### Dependence of the extinction coefficient at 193 nm of AgGaS2 (I-42d) on biaxial strain in the (100) plane

At which biaxial strain in the (100) plane does the extinction coefficient at 193 nm of AgGaS2 (I-42d) come to 1.329, within a tolerance of 0.006? This is established through calculations with r2SCAN (shifted to the HSE06 gap) using VASP. Results can be obtained at 0, +1.2, +2.4 and +3.6 %, and at no other settings.

A first calculation is carried out at 0 % and returns 1.461. A result above the target at the outermost setting leaves only one direction open for the search. The calculation proceeds to +2.4 %, which gives 1.369. A linear estimate based on the last two results places the target near +3.4 %. The run is therefore made at +3.6 %, the closest available setting, and yields 1.332. This agrees with the target within the tolerance, so no further calculation is required.